This search looked among 15 crystals of three elements for one with an elastic constant C11 of 340.10 GPa, within 10.00 GPa, calculating one candidate after another with WC in SIESTA.

The table below lists the volume per atom of each candidate, taken from earlier calculations.

\begin{tabular}{lrr}
\hline
candidate & structure & volume per atom (Å³) \\
\hline
ScAlO3 & R-3 & 10.1 \\
CdSnSb2 & I-42d & 34.9 \\
CaCuO2 & P4/mmm & 11.6 \\
CaMg2As2 & P-3m1 & 23.2 \\
NbFeSb & half-Heusler & 17.3 \\
KYS2 & R-3m & 25.2 \\
HgPbS2 & P3m1 & 29.5 \\
ZnGeAs2 & I-42d & 22.8 \\
ScGaO3 & R-3c & 11.5 \\
Ba3AgN & P6\_3/mmc & 31.8 \\
Sn2SeS3 & R-3m & 24.3 \\
Hg2TeSe & R3m & 32.1 \\
BaAgBi & P6\_3/mmc & 32.1 \\
TaFeSb & half-Heusler & 17.2 \\
Y2GaN3 & I4/mmm & 13.2 \\
\hline
\end{tabular}

Earlier results for crystals of three elements showed that those with a larger volume per atom mostly had a lower elastic constant C11. This guided the choice of candidates.

For Ba3AgN, the first candidate, the elastic constant C11 came out as 31.86 GPa.

Since the value fell short of the target, CaCuO2, with its smaller volume per atom of 11.6 Å³, was taken next, giving 330.99 GPa.

Its result matched 340.10 GPa within the tolerance, which made it the crystal looked for.